The question is which of 9 crystals that contain zirconium has a bulk modulus of 172 GPa, to within 4 GPa. The bulk modulus is calculated for one candidate at a time with SevenNet-0 in SevenNet.

Values of volume per atom already calculated for the candidates:

\begin{tabular}{lr}
\hline
candidate & volume per atom (Å³) \\
\hline
BaSrZr2O6 (Pmm2) & 15.1 \\
ZrSeO (P4/nmm) & 15.4 \\
ZrHfB2 (P4/mmm) & 14.5 \\
ZrHfSiGeO8 (I-4m2) & 11.6 \\
Zr2MoN3 (P-3m1) & 11.5 \\
ZrHf2CN2 (C2) & 12.2 \\
SrZrS2F2 (P4mm) & 16.7 \\
ZrTi2NbO8 (I-4m2) & 12.4 \\
ZrCo2 (cubic Laves) & 13.8 \\
\hline
\end{tabular}

Among crystals that contain zirconium, a larger volume per atom has mostly gone with a lower bulk modulus in earlier results. The search uses this as a guide.

The calculation for ZrHfB2, the first candidate, gives 157 GPa. Since that is too low, ZrCo2 is run next for its smaller volume per atom (13.8 Å³). It gives 167 GPa. As the result is below the target, the next candidate should have a smaller volume per atom. ZrTi2NbO8, at 12.4 Å³, comes out at 172 GPa. That is the one. Three runs in all.